The task is to find, among 13 crystals of space group P3m1 that contain nitrogen, a crystal with a minimum direct gap of 1.884 eV, within 0.100 eV. We calculate the minimum direct gap for one candidate after another, with rSCAN in GPAW 26.7.0. The crystal structures used here had been relaxed beforehand with PBEsol.

Each candidate comes with a known mean atomic mass, listed here.

| candidate | mean atomic mass (u) |
|---|---|
| YAl4BN6 | 24.31 |
| AlIn2N3 | 49.77 |
| AlGa5N6 | 38.30 |
| Al2InN3 | 35.13 |
| YGaN2 | 46.66 |
| Y2AlInN4 | 46.96 |
| YScGaN3 | 40.93 |
| GaInN2 | 53.14 |
| ScAlN2 | 24.99 |
| Ga3AlN4 | 36.52 |
| Ga3AsN4 | 42.51 |
| Sc2AlN3 | 26.49 |
| AlBPN | 20.69 |

For crystals of space group P3m1 that contain nitrogen, earlier results suggest a simple trend: the mean atomic mass and the minimum direct gap tend to move in opposite directions, so a higher mean atomic mass mostly means a smaller minimum direct gap. We let this trend guide the search.

The calculation for ScAlN2 comes first and gives 3.493 eV. This is too high, so we turn to a crystal with a higher mean atomic mass: Ga3AsN4, whose mean atomic mass is 42.51 u. It gives 0.755 eV. A linear estimate gives a mean atomic mass of about 35.29 u. Among the remaining candidates, Al2InN3 comes closest at 35.13 u. It gives 1.594 eV. Since the value is too low, the next candidate should have a lower mean atomic mass. We take Sc2AlN3, with 26.49 u, which gives 3.309 eV. At this point the search has found no crystal that fits. The wanted mean atomic mass should lie between 26.49 u and 35.13 u, as the results and the guiding rule indicate, and no candidate left to try lies in that range. Across four runs, the closest value was 1.594 eV, for Al2InN3.